Using Quantum ESPRESSO with PBE, we calculate the formation energy of 11 crystals that contain sodium one at a time, until one reaches -2.805 eV/atom within 0.100 eV/atom.

The following table gives the volume per atom for each candidate, as obtained in earlier calculations.

```json
[
  {"candidate": "NaAuBrCl", "structure": "R3m", "volume per atom (Å³)": 30.5},
  {"candidate": "Na7AgO4", "structure": "R-3m", "volume per atom (Å³)": 21.0},
  {"candidate": "NaLiTa2O6", "structure": "Amm2", "volume per atom (Å³)": 12.6},
  {"candidate": "RbNa3H4", "structure": "Pm-3m", "volume per atom (Å³)": 18.3},
  {"candidate": "KNaNbSe2", "structure": "P3m1", "volume per atom (Å³)": 26.9},
  {"candidate": "CsRbNa4B2O6", "structure": "Pmm2", "volume per atom (Å³)": 14.7},
  {"candidate": "NaHgSb", "structure": "P6_3/mmc", "volume per atom (Å³)": 30.4},
  {"candidate": "NaInO", "structure": "P4/mmm", "volume per atom (Å³)": 17.5},
  {"candidate": "NaLaPb2O6", "structure": "I-42m", "volume per atom (Å³)": 15.0},
  {"candidate": "NaTl2", "structure": "P6/mmm", "volume per atom (Å³)": 30.4},
  {"candidate": "NaTi2O4", "structure": "spinel", "volume per atom (Å³)": 11.8}
]
```

The choice is guided by what earlier results show for crystals that contain sodium. Within this group, a larger volume per atom mostly comes with a higher formation energy.

The calculation for NaLaPb2O6 comes first and gives -1.536 eV/atom. That lies above the target, so we look for a smaller volume per atom. The choice is NaTi2O4, whose volume per atom is 11.8 Å³, and the result is -2.744 eV/atom. With this, the target of -2.805 eV/atom is met, and the search among the crystals ends.